This search looks for the biaxial strain in the (0001) plane that brings the volume per atom of CaSnBi2O6 (R-3) to 15.504 Å³, to within 0.030 Å³, using MACE-MPA-0+D3(BJ) in MACE. Runs are available at -1.5, -0.75, 0, +0.75 and +1.5 % and at no other settings.

The search begins at 0 %, where the result is 15.130 Å³.

So far the result is too low. Physics offers a guide here: stretching a crystal usually gives it more volume. Following that hint, the next run uses +1.5 % and yields 15.489 Å³.

With that, the target of 15.504 Å³ is met within the tolerance, and two runs turned out to be enough.